The question was which biaxial strain in the (010) plane brings the volume per atom of CrSb2 (Pnn2) to 22.548 Å³, give or take 0.100 Å³. I answered it with PBE runs in VASP. Keep in mind that the settings are limited to -3, -1.5, 0, +1.5 and +3 %.

I began with a run at +1.5 %. It came out at 23.578 Å³. We are too high at this point. It is known that stretching a crystal usually gives it more volume. That points to -1.5 %, which gives 22.544 Å³. This lies within the tolerance of the target. The search took two runs. Between the runs, an interpolation puts exactly 22.548 Å³ near -1.49 %.